### Search for the share of Cd replaced by Zn that gives Cd5Se2S3 (Cm) the wanted formation energy

Here the question is at what share of Cd replaced by Zn the formation energy of Cd5Se2S3 (Cm) comes to -0.670 eV/atom within 0.008 eV/atom, and it is answered by PBE calculations run in GPAW. Runs are restricted to 0, 40, 60, 80 and 100 %.

At 0 %, the initial value is -0.644 eV/atom. Here the opening run sat at a limit of the range and came out too high. The search therefore turns to the remaining side, where 60 % gives -0.713 eV/atom. From a straight line through the two most recent results, the target should be met at roughly 23 %. At 40 %, the nearest available setting, the result is -0.686 eV/atom. Although -0.670 eV/atom falls between the results for the neighbouring settings 0 % and 40 %, neither comes within the tolerance. Of the two, 40 % is closer, giving -0.686 eV/atom. Interpolating linearly between them places the target at about 25 %.